The pressure required for Ga2S3 (Imm2) to have a density of 4.14 g/cm³, within a tolerance of 0.02 g/cm³, is found through a series of LDA calculations in VASP. Runs can be carried out at 0, 2, 4 and 6 GPa, and at no other setting.

The first run, at 0 GPa, gives 3.84 g/cm³. The value obtained so far is too low. Since pressure raises the density, the next run uses 4 GPa, which gives 4.15 g/cm³. This satisfies the tolerance, which concludes the search. Between the calculated points, the exact target of 4.14 g/cm³ corresponds to roughly 3.87 GPa.